To find the share of As replaced by P at which NbAsO4 (Pna2_1) attains a mean nearest-neighbour distance of 1.8208 Å, within 0.0060 Å, we performed a series of PBEsol calculations with VASP. Since runs are possible only at 0, 25, 50, 75 and 100 %, the answer is restricted to these values.

An initial calculation at 50 % yields 1.7876 Å.

Being too low, this result called for a second run to establish the direction of change. At 100 %, we obtain 1.7366 Å.

From a linear estimate through the previous two runs, the target should lie at about 17 %. The closest setting that can be used is 25 %, and it gives 1.8191 Å.

This value lies within the tolerance, so the search was complete after three runs.